Question: which of 13 crystals of three elements reaches a basal-plane lattice thermal conductivity at 300 K of 33 W/(m K), to within 2 W/(m K)? Candidates are run one after another with PET-OMat-S in UPET.

Earlier calculations have already provided the Debye temperature for all candidates. They are:

\begin{tabular}{lrr}
\hline
candidate & structure & elastic Debye temperature (K) \\
\hline
In3AsP2 & I-4m2 & 269 \\
GaAlSb2 & R3m & 264 \\
Al6SbP5 & P3m1 & 451 \\
LaScO3 & P-6m2 & 363 \\
GaInO3 & P6\_3/mmc & 489 \\
Zn2HgTe3 & I-4m2 & 181 \\
Al6P5N & P31m & 565 \\
Ba2PBr & R-3m & 184 \\
Ga2InP3 & I-4m2 & 361 \\
MgTiO3 & R3c & 671 \\
K6SeS2 & I4/mmm & 207 \\
CaClF & P4/nmm & 361 \\
Al6AsN5 & P31m & 736 \\
\hline
\end{tabular}

For crystals of three elements, earlier results point to a rule: a higher Debye temperature usually means a higher basal-plane lattice thermal conductivity at 300 K. That guides the choice of candidates. First up is Ba2PBr. Its basal-plane lattice thermal conductivity at 300 K comes out at 2 W/(m K). That is too low, so next comes a crystal with a higher Debye temperature: GaInO3, at 489 K. It gives 18 W/(m K). Too low. We move to a higher Debye temperature and try MgTiO3 (671 K), which gives 9 W/(m K). That went the wrong way: MgTiO3 is further from the target, which shows that the Debye temperature doesn't decide everything. We carry on. Since that is too low, we pick Al6AsN5, whose Debye temperature is higher at 736 K. Its result is 32 W/(m K). That fits, so the search stops with this crystal.